**Band gap across crystals of space group P-4m2: searching for a target value**

We have 14 crystals of space group P-4m2 and want the one whose band gap is 1.887 eV, give or take 0.080 eV. Each candidate is calculated separately with SCAN+rVV10 in VASP 6.6.1.

Here are the volumes per atom of the candidates, taken from calculations done before:

```
candidate    volume per atom (Å³)
Al3CuP2Se2                 20.798
Hg2SeS                     27.143
Al3CuAs2Te2                24.657
In3AsP2                    26.232
In2BiP                     30.840
In3AuSb2Te2                33.248
Al3AsP2                    21.105
In3AgSb2Te2                33.815
Pb2SeS                     37.085
Al5GaP6                    20.320
GaBN2                       8.342
In2BiSb                    36.025
MgZn3Se4                   23.229
ZnHgS2                     22.090
```

Looking at earlier results for crystals of space group P-4m2, the ones with a larger volume per atom mostly show a smaller band gap, so the volume per atom serves as a guide in the choice.

First up is In3AuSb2Te2, with a band gap of 0.000 eV. The result is below the target, so I moved to a crystal with a smaller volume per atom, namely Al5GaP6 (20.320 Å³). That gives 1.848 eV. So this crystal is the one, found after two runs.